Searching crystals that contain sulfur for a given density

Aim: among 12 crystals that contain sulfur, find one with a density of 3.860 g/cm³, within 0.100 g/cm³. Candidates are calculated one by one with LDA in SIESTA. The table lists the mean atomic mass of each candidate, which is already known.

```
candidate         mean atomic mass (u)
HfSnS4 (C2/m)                       71
MgCdSeS (P3m1)                      62
MgSnCS (R3m)                        47
Mo2TeS3 (Imm2)                      69
MgZn3HgS5 (R3m)                     58
Mg3Se2S (Cmc2_1)                    44
GaAgSeS (Amm2)                      72
Sn2Pb2Se3S (Pm)                    115
Zr2SeS3 (Cm)                        60
GaCuS2 (I-42d)                      49
Al2SeS2 (P-3m1)                     39
MgZn2S3 (Pmn2_1)                    42
```

Earlier results suggest a rule for crystals that contain sulfur. Those with a higher mean atomic mass mostly show a higher density, and the next candidate is picked accordingly.

For GaCuS2, the first candidate, the density is 4.564 g/cm³.

Since the value is too high, MgZn2S3 is chosen for its lower mean atomic mass of 42 u. Its result is 3.469 g/cm³.

A straight line through the two latest results meets the target at a mean atomic mass of about 44 u. Mg3Se2S (44 u) is the nearest still untried, and it gives 2.952 g/cm³.

Against the rule of thumb, Mg3Se2S ends up further from the target. Clearly mean atomic mass is not the only factor. The search goes on. Since the value is too low, MgSnCS is chosen for its higher mean atomic mass of 47 u. Its result is 3.878 g/cm³.

The crystal matches the target of 3.860 g/cm³, so no further crystals need checking.